The aim is a lattice parameter c of 17.13 Å for AlCuO2 (R-3m), within 0.02 Å, and the share of Al replaced by In needed for it is determined by calculation (PBEsol, VASP). The choice of setting is confined to 0, 33.3, 66.7 and 100 %, as runs cannot be performed anywhere else.

A first run was made at 100 %, giving 17.31 Å. The first run was made at an end of the available range, and the value obtained was too high. Only settings on one side therefore remain, and 33.3 % is used next. A value of 17.05 Å is obtained.

According to a straight line through the last two points, the target lies at about 54 %. A run at the nearest setting, 66.7 %, yielded 17.14 Å. The tolerance is met, so the search is ended here.